# Finding the pressure that gives Al12CuRu (Amm2) a chosen volume per atom

The goal is the pressure at which Al12CuRu (Amm2) has a volume per atom of 14.90 Å³, to within 0.06 Å³. Each run uses r2SCAN in the unnamed plane-wave code. Only 0, 2.5, 5 and 10 GPa are open to calculation.

The first run, at 0 GPa, gives 15.52 Å³. Current value: too high. Because pressure lowers the volume per atom, we move to 2.5 GPa. Result: 15.17 Å³. The linear estimate from the last two runs is about 4.4 GPa. We take 5 GPa, the nearest available, and obtain 14.87 Å³. The target is 14.90 Å³, and this result lies within the tolerance. We stop here.